Data on crystals of four elements: selection by minimum direct gap

A crystal with a minimum direct gap of 2.0 eV, to within 0.1 eV, is to be found among 11 crystals of four elements. Each candidate is calculated in turn with G0W0@PBE in VASP. The geometries were taken from an earlier relaxation with PBEsol.

Known values of the mean atomic mass for the candidates are given in the following table.

```
candidate           mean atomic mass (u)
YAl2GaN4 (P3m1)                     33.6
AlGa2InO6 (P-3m1)                   37.7
YAlAsP (R3m)                        55.4
AlGaIn2P4 (Cm)                      56.3
Al2GaInN4 (I-4)                     36.8
MgSiSbN (P3m1)                      47.0
ScAl2InO6 (P-3m1)                   31.0
YScInN3 (P3m1)                      48.5
AuCSN (P6_3mc)                      63.8
CaZr2SnO6 (P4/mmm)                  43.7
KTi2BiO6 (P4/mmm)                   44.0
```

The choice was guided by earlier results for crystals of four elements, in which the minimum direct gap is mostly smaller where the mean atomic mass is higher.

1. The calculation for the first candidate, YAlAsP, yields 2.4 eV.
2. The last value lies above the target. Moving to a higher mean atomic mass, AlGaIn2P4 (56.3 u) is calculated, and 2.0 eV is obtained.

The target of 2.0 eV is met by AlGaIn2P4, with 2.0 eV.